Control of the lattice parameter a of ZnHgSe2 (P3m1) by pressure

At which pressure does the lattice parameter a of ZnHgSe2 (P3m1) reach 4.1718 Å, within 0.0060 Å? We answer this with r2SCAN calculations in VASP. Calculations are available only at 0, 1.5, 3 and 4.5 GPa.

The run at 4.5 GPa returns 4.0585 Å. Because pressure usually shortens the lattice parameters, a value that is too low points to 1.5 GPa. It gives 4.1287 Å. Linear estimation puts the target at about -0.3 GPa. The nearest setting available is 0 GPa, giving 4.1689 Å. This is within tolerance, and the search ends.